## Locating a crystal with a given formation energy among crystals that contain lithium

Here, 13 crystals that contain lithium are candidates. One of them should have a formation energy of -1.049 eV/atom, within 0.070 eV/atom. The candidates are calculated one by one with PBEsol, using VASP 6.6.1. Values of mean nearest-neighbour distance from earlier calculations are available for all candidates. They are shown here.

| candidate | mean nearest-neighbour distance (Å) |
|---|---|
| Li3Co2NiO6 (C2/m) | 1.9318 |
| LiMgGa2 (P2/m) | 2.7679 |
| Li2HCl (R-3m) | 2.2890 |
| K2Li8NbSbO10 (P1) | 1.9896 |
| Li3In (Fm-3m) | 2.8451 |
| Li2SnO2 (P-3m1) | 2.0973 |
| Li4I3Cl (Pm-3m) | 2.8741 |
| LiCd2Ag3 (P-3m1) | 2.7854 |
| LiAuO2 (C2/c) | 1.9853 |
| Li3TlSe2 (Cmme) | 2.4951 |
| Li2ZrSiO5 (P4/nmm) | 1.8065 |
| LiBeSb (P6_3mc) | 2.5380 |
| LiBiTe2 (I4_1/amd) | 3.0490 |

The choice is guided by earlier results for crystals that contain lithium. In these, a larger mean nearest-neighbour distance mostly went with a higher formation energy. The first choice is LiBiTe2, with a result of -0.480 eV/atom. Too high a value is found. Next comes LiMgGa2, whose mean nearest-neighbour distance is smaller, at 2.7679 Å. The result is -0.234 eV/atom. The result for LiMgGa2 does not follow the rule of thumb. It is further from the target. More than the mean nearest-neighbour distance must matter. The search continues. The next candidate, Li2HCl, has a smaller mean nearest-neighbour distance of 2.2890 Å, since the last result was too high. It gives -1.070 eV/atom. This crystal meets the requirement. The search is finished after three runs.